The question is which of 14 crystals of four elements has an effective hole mass of 2.24 mₑ, within 0.06 mₑ. The effective hole mass is calculated with LDA in VASP, one candidate at a time.

The band gap of each candidate, known from earlier calculations, is listed below.

```
candidate   structure  band gap (eV)
VInPb2O6         Amm2           2.07
Y6InBN8          C2/m           0.50
BaSrZr2O6       Fm-3m           3.20
MgSn2I3Br3       P31m           1.42
TiPbBi2O6          R3           1.87
ZrGe2SnO6         R3m           2.28
Li5GaTeN2      P4/mmm           0.49
Li5InTeN2      P4/mmm           0.52
MgCdSn2O6          R3           1.83
Cs2RbBiF6       Fm-3m           4.51
CaY4CdSe8       F-43m           1.14
LuScTa2O8       I-4m2           3.91
ScGaInN3         C2/m           1.45
CsKH2F4          I422           6.28
```

In crystals of four elements, as earlier results show, the effective hole mass mostly rises with the band gap, being larger where the band gap is larger, and the choice follows this.

The first candidate is Li5GaTeN2, with an effective hole mass of 0.54 mₑ. Since the result is too low, Cs2RbBiF6 is taken next, with its larger band gap of 4.51 eV. It gives 1.21 mₑ. This result is too low, so a crystal with a larger band gap is taken next: CsKH2F4, with a band gap of 6.28 eV. It gives 2.21 mₑ. After three runs, CsKH2F4 gives 2.21 mₑ and so meets the target.